**Finding the biaxial strain in the (100) plane that gives MgPb7S8 (P2/m) a chosen minimum direct gap**

At which biaxial strain in the (100) plane does the minimum direct gap of MgPb7S8 (P2/m) reach 0.60 eV, to within 0.02 eV? Calculations with HSE06 in VASP are used to find out. The geometries were not relaxed with the method used here but beforehand with PBEsol. Runs are possible at -3, -2, -1 and 0 % and at no other settings.

Starting at −3 %, we obtain 0.25 eV. With the first run already at an end of the range and its value too low, there was just one direction left to go. Moving that way to −2 % gave 0.44 eV.

A straight line through the last two runs reaches the target at about −1.2 %. The nearest available setting is −1 %, which gives 0.60 eV. This is within the tolerance of the target, and the search is complete.